**Screening crystals that contain rubidium for a target formation energy**

The target is a formation energy of -2.0176 eV/atom, within 0.0800 eV/atom, among 12 crystals that contain rubidium. We evaluate the candidates singly with MACE-MPA-0 in MACE 0.3.16. Previous calculations supply the volume per atom for each candidate, listed here.

```
candidate     structure  volume per atom (Å³)
RbGaSeO            Pmm2                23.984
CsRbPb2Br6       Pmn2_1                39.615
RbLaIrO4           I4mm                14.669
CsRbK2Nb4O12     I4/mmm                13.771
CsRbCa2Y2Te6       C2/m                40.714
Rb3Au3Sb2          R-3m                34.959
RbLiTe2        P6_3/mmc                39.274
CsRbAgSbCl6       F-43m                31.937
Rb2ScTa2O8       P4/mmm                16.524
Rb2Hf2O5         P4/mmm                16.865
Rb2Y2S3O             Pm                25.665
RbHf2InO6        P4/mmm                15.365
```

The choice follows a trend in earlier results for crystals that contain rubidium: a larger volume per atom usually comes with a higher formation energy.

For CsRbPb2Br6, the first candidate, we obtain a formation energy of -1.4616 eV/atom.

Too high. The next candidate, CsRbAgSbCl6, has a smaller volume per atom (31.937 Å³) and yields -1.3995 eV/atom.

CsRbAgSbCl6 breaks the rule of thumb, since its result moves away from the target. Other factors besides the volume per atom matter, so the search continues. Since the value lies above the target, we choose a smaller volume per atom and calculate Rb2Y2S3O (25.665 Å³), which gives -2.0457 eV/atom.

With this result the search finds its crystal and stops after three runs.